Which of these 12 crystals of space group P4mm has a density of 8.93 g/cm³, within 0.20 g/cm³? We calculate the density with SevenNet-l3i5+D3(BJ) in SevenNet, one candidate at a time. To guide the search we use the mean atomic mass, already known for each candidate and listed below.

```
candidate	mean atomic mass (u)
BaSrTiSnO6	48.8
MgTiO3	24.0
CaSnO2	47.7
MgTiS3	33.7
HfTiPb2O6	73.7
ScAl2InN4	33.7
MgTiSe3	61.8
LiBiO2	62.0
YScAl2N4	30.5
SrTiO3	36.7
SrZrO3	45.4
CaTi2PbO6	43.9
```

Earlier results for crystals of space group P4mm show that those with a higher mean atomic mass mostly have a higher density. We use this to guide the choice.

For MgTiS3, our first candidate, the calculation gives 2.34 g/cm³.

Too low. We therefore choose HfTiPb2O6, with a higher mean atomic mass of 73.7 u, and obtain 9.04 g/cm³.

That is within the tolerance, so this crystal is the one we wanted.